To find a mean nearest-neighbour distance of 2.26 Å within 0.03 Å among 11 crystals with the half-Heusler structure that contain fluorine, we calculated the candidates one at a time with PBEsol in VASP.

Here is the mean atomic mass of every candidate, known beforehand:

| candidate | mean atomic mass (u) |
|---|---|
| SrClF | 47 |
| MgHF | 15 |
| CaHF | 20 |
| BaIF | 94 |
| TiNF | 27 |
| SnAsF | 71 |
| SrHF | 36 |
| LaOF | 58 |
| ZnHF | 28 |
| PbHF | 76 |
| HfNF | 70 |

In earlier results for crystals with the half-Heusler structure that contain fluorine, the ones with a higher mean atomic mass have mostly had a larger mean nearest-neighbour distance too. We use this to pick the next candidate.

The search begins with SrHF, at 2.50 Å. That is too high, so next comes a crystal with a lower mean atomic mass: CaHF, at 20 u. It gives 2.34 Å. Since that is too high, we pick MgHF, whose mean atomic mass is lower at 15 u. Its result is 2.10 Å. After three runs, the search ends without a match. Going by the results so far and the rule behind the search, the crystal we want should have a mean atomic mass between 15 u and 20 u, but none of the untried candidates falls in that range. The nearest result was CaHF's, at 2.34 Å.